At which strain along [100] under uniaxial stress does the volume per atom of In2SbAs (C222) reach 25.70 Å³, within 0.02 Å³? Calculations with PET-OMat-S in UPET 0.3.1 answer this. Only the settings -1.5, -1, -0.5 and 0 % are available for runs.

The first run, at -1.5 %, gives 25.58 Å³.

It is known that stretching a crystal usually gives it more volume. As the value obtained so far is too low, the search moves to -0.5 %, and the result there is 25.84 Å³.

The last two results, joined by a straight line, reach the target at about -1.04 %. A run at -1 %, the nearest setting, gives 25.71 Å³.

At -1 %, the value of 25.71 Å³ meets the target of 25.70 Å³, after three runs.